### Picking a crystal with a given c-axis phonon-limited resistivity at 300 K from crystals that contain arsenic

Goal: among 12 crystals that contain arsenic, find one whose c-axis phonon-limited resistivity at 300 K is 16.9 μΩ cm, allowing 2.0 μΩ cm either way. We run PBEsol in the unnamed plane-wave code for one candidate at a time.

For each candidate, the Drude plasma energy is already known from earlier calculations:

```
candidate  structure  Drude plasma energy (eV)
TaMoAsC         P3m1                       3.0
TaWMoAs3          R3                       4.5
Mo2AsP         P-6m2                       5.3
BaRu2As2      I4/mmm                       3.0
Mo2BAs         P-6m2                       4.2
Sc2AsTe         R-3m                       3.9
TaAs2         I4/mmm                       8.3
SrPtAs      P6_3/mmc                       4.7
TaWMoAs3        P3m1                       4.3
BaRh2As2      I4/mmm                       4.1
Sc2AsSe         R-3m                       4.8
AlGa2AsN2       P3m1                       3.4
```

Among crystals that contain arsenic, a higher Drude plasma energy has mostly gone together with a lower c-axis phonon-limited resistivity at 300 K in earlier results, which helps guide the choice here. Starting with TaWMoAs3 (R3), we get 12.9 μΩ cm. The result is below the target, so we move to a lower Drude plasma energy and try TaWMoAs3 (P3m1), at 4.3 eV. It gives 17.8 μΩ cm. This is close enough to the target of 16.9 μΩ cm, so the search ends with this crystal after two runs.